The biaxial strain in the (010) plane that brings the density of Ba2TiSnO6 (Pmm2) to 6.376 g/cm³ ± 0.006 g/cm³ is sought, using PBE in VASP 6.6.1. The answer must come from runs at -0.5, 0, +0.5 and +1 %, since these are the only settings that can be computed.

A first calculation at +1 % yields 6.252 g/cm³. The value is too low. Since stretching a crystal usually lowers its density, the next run uses +0.5 %, which gives 6.294 g/cm³. A straight-line estimate gives about -0.48 %. The nearest setting, -0.5 %, yields 6.379 g/cm³. The target is met within the tolerance, which ends the search.